# Finding the share of Ba replaced by Sr that gives BaSnO3 (cubic perovskite) a target lattice parameter a

This workflow looks for the share of Ba replaced by Sr that brings the lattice parameter a of BaSnO3 (cubic perovskite) to 4.1670 Å, with a tolerance of 0.0040 Å. The calculations use PBE+D3(BJ) in CP2K. No run can be made at settings other than 0, 33.3, 66.7 and 100 %.

The first run, at 100 %, gives 4.1127 Å. With the first run at the edge of the available settings already too low, the search can only continue in one direction. It proceeds to 33.3 %, where the result is 4.1664 Å. That is close enough to the target of 4.1670 Å, and the search stops after two runs.